We look for the biaxial strain in the (001) plane at which Cu3Ag (C2/m) has a volume per atom of 13.00 Å³, within 0.01 Å³, and run PBEsol calculations in GPAW to find it. A run is possible at -1.2, 0, +1.2 and +2.4 %, and at no setting in between or beyond.

The search begins at 0 %, which gives 12.86 Å³. So far the result is too low. Because stretching a crystal usually gives it more volume, the next run uses +2.4 % and obtains 13.00 Å³. With 13.00 Å³ at +2.4 %, the result lies within the tolerance, and the search ends after two runs.